Searching among crystals of three elements for a chosen effective electron mass

This study searches among 13 crystals of three elements for one with an effective electron mass of 0.30 mₑ, to within 0.02 mₑ, calculating candidates one by one with WC in FLEUR MaX-R8.1. The crystal structures used here had been relaxed beforehand with PBEsol.

The table below gives the band gap of each candidate, taken from earlier calculations.

| candidate | structure | band gap (eV) |
|---|---|---|
| AlBN2 | P3m1 | 4.1 |
| NaLi2Bi | Heusler | 0.4 |
| MgZnO2 | R3m | 1.6 |
| GaInP2 | R3m | 0.6 |
| Al4AsP3 | I-42m | 1.3 |
| Be5CdSe6 | P3m1 | 1.4 |
| Ca3BiCl3 | Pm-3m | 1.7 |
| Ca2RuH6 | Fm-3m | 2.4 |
| LaH2F | P6/mmm | 2.4 |
| Al2GaN3 | I4/mmm | 2.5 |
| MgZnSe2 | R-3m | 0.3 |
| AlBP2 | P3m1 | 0.3 |
| Cs4HF3 | Pm-3m | 2.7 |

Among crystals of three elements, a larger band gap has mostly gone together with a larger effective electron mass in earlier results, and the search uses this as a guide.

The search starts with MgZnSe2. Its calculated effective electron mass is 0.22 mₑ.

To raise the value toward the target, we move to a larger band gap with GaInP2, whose band gap is 0.6 eV. Its result is 0.08 mₑ.

The result for GaInP2 moved away from the target, contrary to the rule of thumb, so the band gap is evidently not all that counts. The search continues. As the result falls short of the target, we turn to a crystal with a larger band gap, namely Al4AsP3 (1.3 eV), which yields 0.30 mₑ.

This crystal meets the requirement, and the search is complete after three runs.